We look for the shear strain between [001] and [010] that gives SiGe2SnO8 (P2/m) a mean nearest-neighbour distance of 1.881 Å, within 0.001 Å, using PBE calculations in GPAW. Keep in mind that calculations are possible at 0, +1.12, +2.25 and +3.38 % only.

Starting at +1.12 %, the result is 1.884 Å. With the result above the target and only one run done, the direction is unclear. A run at +3.38 % gives 1.878 Å.

Taking a straight line through the last two points, the target falls at about +2.2 %. Running at the nearest setting, +2.25 %, gives 1.881 Å. Since this is within the tolerance, no further runs are needed. In total the search took three runs.